Thickness of a film with (110) faces required for a given density of states near the Fermi level of HfTiSi2 (P2_1/m)

The target is a density of states near the Fermi level of 0.796 states/eV per atom for HfTiSi2 (P2_1/m), to within 0.010 states/eV per atom. The setting varied is thickness of a film with (110) faces, and each run uses PBE in the unnamed code. The data cover the settings 6, 9, 12 and 15.1 Å and no others.

At 15.1 Å, the starting point, the result is 0.577 states/eV per atom. Too low a value at the very first setting, which lies at one end of the range, leaves settings on one side only. Of these, 12 Å is tried next and gives 0.645 states/eV per atom.

Moving further in the same direction, to 9 Å, gives 0.731 states/eV per atom. The last step went the right way but not far enough, so the next run goes further, to 6 Å. It gives 0.790 states/eV per atom. Here the result is close enough to 0.796 states/eV per atom to fall within the tolerance, which ends the search.